## What strain along [0001] under uniaxial stress gives Pb4SeS3 (R-3m) the band gap we are after

We set out to find which strain along [0001] under uniaxial stress gives Pb4SeS3 (R-3m) a band gap of 0.471 eV, within 0.010 eV, by calculating with PBE in FLEUR. The calculations can only be run at a fixed set of settings, however: -2.4, -1.6, -0.8 and 0 %.

The first run, at -1.6 %, gives 0.339 eV. That is too low, and a single run does not show which way to go, so a second is made at -0.8 %. It gives 0.412 eV. A straight line through the last two runs reaches the target at about -0.15 %. The nearest available setting is 0 %, which gives 0.473 eV. That is within the tolerance, so the search stops here.